Among 12 crystals that contain oxygen, one with a bulk modulus of 94 GPa, within 6 GPa, is sought. The bulk modulus is calculated for one candidate after another with r2SCAN+rVV10 in the unnamed plane-wave code.

Values of the formation energy, obtained in earlier calculations, are given for each candidate in the following table.

| candidate | structure | formation energy (eV/atom) |
|---|---|---|
| ZrTiSnPbO6 | R3m | −2.635 |
| Sr2HfPbO6 | Fm-3m | −2.785 |
| InBO3 | R-3c | −2.339 |
| HfAl2SnO6 | P4/mmm | −2.734 |
| Be3CdO4 | I-42m | −2.355 |
| SrCaZr2O6 | Cmmm | −3.600 |
| SrBiSbO6 | P312 | −1.838 |
| WPbO4 | I4_1/a | −2.112 |
| Ba2NbAlO6 | Fm-3m | −3.310 |
| MgCdH4O4 | C2/m | −1.533 |
| Mg3ZnO4 | Cmmm | −2.667 |
| MgSiO3 | R3c | −2.921 |

The choice is guided by earlier results for crystals that contain oxygen, in which those with a higher formation energy mostly have a lower bulk modulus.

The search starts with Mg3ZnO4, giving 176 GPa. This is too high, so a crystal with a higher formation energy is taken next: SrBiSbO6, with −1.838 eV/atom. It gives 95 GPa. With this result, the search is concluded. This crystal meets the target.